Using VASP and PBE+D3(BJ), the volume per atom of 13 crystals of space group C2/m that contain oxygen is calculated one candidate at a time until a value of 11.294 Å³ within 0.300 Å³ is found.

The table below lists the known mean atomic mass of each candidate.

```
candidate  mean atomic mass (u)
CuPH2O2                    21.4
SrBi2O4                    81.4
ZnPbO3                     64.1
NiPtO4                     53.0
MgSn2O3                    51.6
ZrHfSi2O8                  37.8
HfTaSi2O8                  45.3
In2Ge2O7                   44.3
ZnSnO3                     46.4
MgZnH4O4                   15.8
LiPH2O2                    12.0
HgBiO2                    110.4
HgSiO3                     55.3
```

The choice is guided by earlier results for crystals of space group C2/m that contain oxygen, in which a higher mean atomic mass mostly came with a larger volume per atom.

1. The volume per atom of ZrHfSi2O8, taken first, comes out as 12.450 Å³.
2. With the result too high, CuPH2O2 is calculated next, as its mean atomic mass of 21.4 u is lower. The value obtained is 11.418 Å³.

The target of 11.294 Å³ is met, so this is the crystal that was looked for.